The volume per atom of crystals of space group P-4 and the search for a target value

Which of 9 crystals of space group P-4 has a volume per atom of 15.52 Å³, within 0.50 Å³? The volume per atom is calculated with PET-OMat-S in UPET 0.3.1, one candidate at a time. The mean atomic mass, already known, is listed for each candidate:

```
candidate	mean atomic mass (u)
In2CuAgSe2S2	77.89
AlGa8InAs10	72.44
Ni8PI	62.74
Pd8PI	100.92
Al2Ga2SbAsP2	56.51
Al5Ga3N8	28.51
InTlCu2Se2S2	83.54
NaLiI6O16	43.64
MgSiSbAs	62.27
```

In earlier results for crystals of space group P-4, mean atomic masses and volumes per atom mostly rise together, a higher mean atomic mass going with a larger volume per atom. This guides the choice.

1. Start with Al2Ga2SbAsP2: 23.58 Å³.
2. Too high. Next is Al5Ga3N8, whose mean atomic mass is lower (28.51 u). Result: 11.05 Å³.
3. A straight line through the last two results puts the target at a mean atomic mass of about 38.50 u. Nearest among those left is NaLiI6O16 (43.64 u), which gives 16.32 Å³.

No remaining candidate lies in the required mean atomic mass window of 28.51 u to 43.64 u, which follows from the results and the rule that guided the search. The search therefore stops here, after three runs. Closest was NaLiI6O16, at 16.32 Å³.